The aim is a shear modulus of 17 GPa (tolerance 1 GPa) for Si3Ge5Sn2 (C2), to be reached by varying the share of Si replaced by Pb. Calculations use MACE-MPA-0 in MACE 0.3.16. Only the settings 0, 33.3, 66.7 and 100 % are admissible for the calculations.

The first run, at 33.3 %, gives 21 GPa. This is too high, and one run does not show which direction lowers it. A second run at 0 % gives 29 GPa. That step was in the wrong direction. A run on the opposite side, at 66.7 %, yields 17 GPa. This lies within the tolerance, and the search ends after three runs.